Search among 12 crystals of four elements for an effective hole mass of 1.45 mₑ, within 0.08 mₑ. Each candidate is calculated separately with RPBE, using SIESTA. The structures used here are those relaxed with PBEsol. Earlier calculations give the band gap for each candidate, as listed below.

| candidate | band gap (eV) |
|---|---|
| BaAl2SnO6 (R32) | 0.40 |
| Al2Ga3InN6 (Cm) | 1.96 |
| Ba2TiSnO6 (P4/mmm) | 1.88 |
| TiSnPb2O6 (P4mm) | 1.70 |
| KAg2SbTe4 (I-42m) | 0.36 |
| Li2NbBiO6 (R3) | 1.65 |
| ScAl2GaO6 (Pm) | 3.53 |
| HfSnPb2O6 (P4mm) | 2.43 |
| Sc3AlGa2N6 (C2/m) | 0.48 |
| Zr3Si2GeN8 (Pm) | 1.75 |
| NaBi4IO6 (P6/mmm) | 2.00 |
| AlGaIn4P6 (P3m1) | 0.73 |

Earlier results for crystals of four elements show that those with a larger band gap mostly have a larger effective hole mass. This guides the choice of the next candidate.

For AlGaIn4P6, the first candidate, the calculated effective hole mass is 0.26 mₑ. Too low, so a larger band gap is chosen: NaBi4IO6, at 2.00 eV. Result: 1.43 mₑ. The tolerance is met, and the search ends with this crystal.